# A wanted density among crystals that contain hydrogen

A density of 8.15 g/cm³ is wanted, within 0.30 g/cm³. The candidates are 9 crystals that contain hydrogen. Each is calculated in turn, with PBE in VASP. The mean atomic mass is already known for each candidate. It is listed below.

| candidate | structure | mean atomic mass (u) |
|---|---|---|
| Li3H2 | Cmc2_1 | 4.6 |
| MoH6 | Cmmm | 14.6 |
| TiBH | P6/mmm | 19.9 |
| TaH | Cccm | 91.0 |
| ZnBH6 | Fm-3m | 10.3 |
| RuH2Cl | P1 | 34.6 |
| TlH3 | Cu3Au type | 51.9 |
| Ba8H | Fm-3m | 122.2 |
| NaBeH2 | R-3m | 8.5 |

Earlier results for crystals that contain hydrogen show that those with a higher mean atomic mass mostly have a higher density. This is used to guide the choice. For TaH, taken first, a density of 14.57 g/cm³ is found. Too high a value is found. Next comes TiBH, whose mean atomic mass is lower, at 19.9 u. The result is 4.22 g/cm³. A straight line through the last two results puts the target at a mean atomic mass of about 46.9 u. Of the crystals left, TlH3 comes nearest, with 51.9 u. It gives 8.26 g/cm³. The target of 8.15 g/cm³ is met by this crystal. The search stops here.